Among 12 nickel-doped crystals, we look for a gap between filled and empty levels of 3.114 eV with a tolerance of 0.100 eV. The gap between filled and empty levels of each candidate is calculated with HSE06 in the unnamed plane-wave code, one at a time. Earlier calculations give the change in volume per atom of each candidate, as listed below.

<table>
<tr><th>candidate</th><th>crystal structure</th><th>defect</th><th>change in volume (%)</th></tr>
<tr><td>Si</td><td>Cmcm</td><td>Ni-doped, cell of 36 atoms</td><td>-1.0</td></tr>
<tr><td>PbTe</td><td>rock salt</td><td>Ni-doped, cell of 32 atoms</td><td>-1.0</td></tr>
<tr><td>Li2O</td><td>Pnma</td><td>Ni-doped, cell of 48 atoms</td><td>1.1</td></tr>
<tr><td>Ge</td><td>P4_32_12</td><td>Ni-doped, cell of 48 atoms</td><td>-0.6</td></tr>
<tr><td>CdSiP2</td><td>I-42d</td><td>Ni-doped, cell of 40 atoms</td><td>-2.2</td></tr>
<tr><td>SiN2</td><td>Pa-3</td><td>Ni-doped, cell of 48 atoms</td><td>0.2</td></tr>
<tr><td>MgAl2O4</td><td>Cmcm</td><td>Ni-doped, cell of 70 atoms</td><td>0.2</td></tr>
<tr><td>CuInS2</td><td>I-42d</td><td>Ni-doped, cell of 40 atoms</td><td>-2.0</td></tr>
<tr><td>La3Au3Bi4</td><td>I-43d</td><td>Ni-doped, cell of 40 atoms</td><td>-0.9</td></tr>
<tr><td>Cu3AsS4</td><td>Pmn2_1</td><td>Ni-doped, cell of 32 atoms</td><td>-1.0</td></tr>
<tr><td>RhP2</td><td>P2_1/c</td><td>Ni-doped, cell of 36 atoms</td><td>-0.5</td></tr>
<tr><td>GaN</td><td>zinc blende</td><td>Ni-doped, cell of 32 atoms</td><td>-0.2</td></tr>
</table>

The choice is guided by earlier results for nickel-doped crystals. In these, the crystals with a larger change in volume per atom mostly also have a larger gap between filled and empty levels. The first candidate is Ni-doped La3Au3Bi4. Its gap between filled and empty levels comes out as 0.000 eV. This is too low, so the next candidate should have a larger change in volume per atom. We take Ni-doped Li2O, whose change in volume per atom is 1.1 %. It gives 4.242 eV. Too high. Following the rule of thumb, we pick Ni-doped SiN2, with a smaller change in volume per atom of 0.2 %. The result is 3.072 eV. No further crystals need to be checked, because this result is within the tolerance. This crystal is the one that was looked for.